This search goes through 9 films with (10-10) faces to find one with a maximum atomic spin moment of 1.29 μB, within 0.10 μB. The maximum atomic spin moment is calculated with PBEsol in GPAW, one candidate at a time. Before we start, let's look at the mean nearest-neighbour distance of each candidate, as found in earlier calculations.

| candidate | crystal structure | film | mean nearest-neighbour distance (Å) |
|---|---|---|---|
| AlCo(10-10) | R-3m | 4.6 Å | 2.361 |
| Mn3Sb2As(10-10) | – | 10 Å, As at the surface | 2.598 |
| NbV3C2(10-10) | – | 10 Å, Nb at the surface | 2.010 |
| MnBi(10-10) | NiAs type | 3.7 Å | 2.751 |
| V3P2S(10-10) | – | 8 Å, S at the surface | 2.321 |
| MnZnSe2(10-10) | P-3m1 | 6.5 Å | 2.600 |
| CoPd(10-10) | – | 9 Å, Co at the surface | 2.509 |
| CrPtSb2(10-10) | P-3m1 | 10.7 Å | 2.694 |
| Co2Cu(10-10) | P-3m1 | 10.7 Å | 2.392 |

Earlier results for films with (10-10) faces show that those with a larger mean nearest-neighbour distance mostly have a larger maximum atomic spin moment. We can use this to guide the choice.

The first candidate is Mn3Sb2As(10-10), and its maximum atomic spin moment comes out as 3.07 μB. The value lies above the target. A crystal with a smaller mean nearest-neighbour distance is therefore next: V3P2S(10-10), whose mean nearest-neighbour distance is 2.321 Å. It gives 0.31 μB. From the last two results, a linear estimate points to a mean nearest-neighbour distance of roughly 2.419 Å. We try Co2Cu(10-10), whose mean nearest-neighbour distance of 2.392 Å is nearest, and obtain 1.80 μB. Next, we draw a straight line through the last two results. It meets the target near a mean nearest-neighbour distance of 2.368 Å, so we take AlCo(10-10), the closest remaining candidate at 2.361 Å, and get 1.34 μB. Here we have found the crystal we wanted, after four runs.